To find out at which biaxial strain in the (0001) plane the mean nearest-neighbour distance of Y2Sc2InN5 (R3m) equals 2.3344 Å within 0.0010 Å, a series of PET-OMat-S+D3(BJ) runs was made in UPET. Runs exist for 0, +0.5, +1 and +1.5 % and for no other settings.

The first run, at 0 %, gives 2.3199 Å. So far the result is too low. We know that stretching a crystal usually moves its atoms apart, so the search moves to +1 %. That run gives 2.3312 Å.

Drawing a straight line through the last two results puts the target near +1.28 %. The nearest setting we can use is +1.5 %, with a result of 2.3369 Å. This search has no setting that works. The target of 2.3344 Å sits between the results for +1 % and +1.5 %, which are next to each other among the available settings, and neither is close enough. Of the two, +1.5 % comes nearest with 2.3369 Å. A linear interpolation gives about +1.28 % for the target.